Task: among 8 crystals of space group Cm, find one with a volume per atom of 30.36 Å³, within 0.40 Å³. Each candidate is calculated separately with PBE in GPAW.

The mean atomic mass of each candidate is already known and is listed below:

| candidate | mean atomic mass (u) |
|---|---|
| In4Se2SCl | 85.6 |
| Ge2Sb2Te3Se2 | 103.3 |
| Cd4SeS3 | 78.1 |
| Mn2PBr | 55.2 |
| Mg6BiSb3 | 72.0 |
| ZrSiC2 | 35.8 |
| Al4GaBAs6 | 53.2 |
| Ge2SnTe2Se | 99.7 |

The choice is guided by earlier results for crystals of space group Cm, where a larger volume per atom is mostly found together with a higher mean atomic mass. The search begins with Al4GaBAs6, whose volume per atom is 21.94 Å³. With the value below the target, In4Se2SCl is chosen for its higher mean atomic mass of 85.6 u. It yields 29.14 Å³. The result is too low, so the search moves to a higher mean atomic mass. For Ge2SnTe2Se, with 99.7 u, the value is 28.04 Å³. For Ge2SnTe2Se, the value moved the wrong way. The mean atomic mass alone does not decide the outcome, so we keep going. Since the result is too low, we pick a crystal with a higher mean atomic mass, namely Ge2Sb2Te3Se2 (103.3 u), and get 30.61 Å³. Here the search ends, since this is the crystal we wanted.